Which of 14 crystals of space group Pmmm has a formation energy of -1.09 eV/atom, within 0.04 eV/atom? We calculate the formation energy with PBEsol in Quantum ESPRESSO, one candidate at a time. The mean nearest-neighbour distance of each candidate is known from earlier calculations and is listed in the table below.

```
candidate  mean nearest-neighbour distance (Å)
TaCoNiRu                                  2.61
Ti3VSi4                                   2.56
Fe2NiPt                                   2.48
NbCoRhRu                                  2.65
ScVAl2                                    2.69
Ti2VWO8                                   1.94
Ta3NbC4                                   2.21
TiTaGe2                                   2.75
TiAlCoPt                                  2.60
AlCoNiPt                                  2.57
TiTaNb2                                   2.81
PtIrWMo                                   2.72
Nb4CN3                                    2.19
Co3Cu2Ru                                  2.43
```

For crystals of space group Pmmm, earlier results suggest that the formation energy is mostly higher where the mean nearest-neighbour distance is larger. We use this as a guide.

PtIrWMo is the first candidate. Its result is -0.29 eV/atom.

The result lies above the target, so we pick Co3Cu2Ru, whose mean nearest-neighbour distance of 2.43 Å is smaller. Its result is 0.23 eV/atom.

Contrary to the rule of thumb, Co3Cu2Ru takes us away from the target. More than the mean nearest-neighbour distance is at play, so the search continues. Because the last result is too high, the next choice is Ti2VWO8, a crystal with a smaller mean nearest-neighbour distance (1.94 Å). It gives -2.64 eV/atom.

From a straight line through the two most recent results, the target corresponds to a mean nearest-neighbour distance of about 2.20 Å. The closest remaining crystal is Ta3NbC4 (2.21 Å), with a result of -0.67 eV/atom.

A linear estimate from the last two results places the target near a mean nearest-neighbour distance of 2.15 Å. The nearest remaining candidate is Nb4CN3 (2.19 Å), which yields -1.08 eV/atom.

With this result inside the tolerance, the search stops here, after five runs.